This search looked for a crystal among 15 crystals that contain sodium whose band gap was 5.94 eV to within 0.30 eV. Each candidate was calculated separately with G0W0@PBE in VASP 6.6.1. Structural relaxation had been done earlier with LDA, and those structures were used as input.

Values of mean atomic mass, available in advance for all candidates, are listed here.

| candidate | mean atomic mass (u) |
|---|---|
| Na2TaNbO6 (R3) | 41.6 |
| NaBrF (I4/mmm) | 40.6 |
| NaBr2F (P4/mmm) | 50.4 |
| NaICl2 (R-3m) | 55.2 |
| NaYAsBr (R3m) | 66.7 |
| NaBiF4 (R-3m) | 51.3 |
| NaTlF4 (R-3m) | 50.6 |
| NaTaO3 (cubic perovskite) | 50.4 |
| NaLiTaNbO6 (R3) | 40.0 |
| NaInF4 (R-3m) | 35.6 |
| NaLiO (P6_3/mmc) | 15.3 |
| NaF (P6_3/mmc) | 21.0 |
| NaF (rock salt) | 21.0 |
| NaYF4 (R-3m) | 31.3 |
| Na3ClO (Pm-3m) | 24.1 |

For crystals that contain sodium, earlier results indicated that band gap mostly fell as mean atomic mass rose, with a higher mean atomic mass giving a smaller band gap. Candidates were chosen accordingly. The first candidate was NaBrF, with a band gap of 3.42 eV. Since the last result fell short of the target, Na3ClO was tried next, as its mean atomic mass of 24.1 u was lower. It gave 4.36 eV. The value was too low. The search moved to a lower mean atomic mass with NaLiO (15.3 u), which gave 5.85 eV. This crystal met the tolerance, and the search ended with it. In total, three runs were made.